The aim is to find the pressure at which CsAu (CsCl type) has a density of 8.3 g/cm³, within 0.1 g/cm³. The runs use PBEsol in Quantum ESPRESSO 7.5. The possible settings are 0, 1.5, 3 and 4.5 GPa. Values between them were not calculated.

A first calculation at 0 GPa yields 7.7 g/cm³.

So far the value was too low. The search moved to 3 GPa because pressure raises the density. This run gave 8.8 g/cm³.

By a linear estimate, the target lies at about 1.6 GPa. The run is made at 1.5 GPa, the nearest possible setting. It yields 8.3 g/cm³.

This is within the tolerance, and the search ended.